Which of 12 films with (11-20) faces that contain carbon has a work function of 4.769 eV, within 0.050 eV? We calculated the work function for one candidate at a time with PBEsol in VASP 6.6.1. From earlier calculations, the candidates have the following mean nearest-neighbour distances:

| candidate | crystal structure | film | mean nearest-neighbour distance (Å) |
|---|---|---|---|
| TiTaC2(11-20) | R-3m | 6.2 Å | 2.08 |
| NbSiC2(11-20) | R3m | 9.6 Å | 1.91 |
| HfTaCN(11-20) | R3m | 4.7 Å | 2.15 |
| TiTaCN(11-20) | R3m | 7.7 Å | 2.07 |
| NbSi3C4(11-20) | P3m1 | 7.8 Å | 1.86 |
| Si3C(11-20) | P3m1 | 8.5 Å | 1.98 |
| SiC2(11-20) | P-3m1 | 5.8 Å | 1.57 |
| YScC(11-20) | – | 7 Å, Sc at the surface | 2.19 |
| TaSiC2(11-20) | P3m1 | 9.6 Å | 1.91 |
| ZrSiC2(11-20) | R3m | 4.9 Å | 1.93 |
| WSiC2(11-20) | R3m | 4.6 Å | 1.87 |
| TaC(11-20) | WC type | 7.6 Å | 2.14 |

For films with (11-20) faces that contain carbon, earlier results show that a larger mean nearest-neighbour distance mostly goes with a smaller work function. The choice of candidate follows this.

1. For YScC(11-20), the first candidate, the work function is 2.875 eV.
2. Too low. A smaller mean nearest-neighbour distance should help, so SiC2(11-20) (1.57 Å) comes next, giving 4.773 eV.

This is the crystal sought, so the search ends here.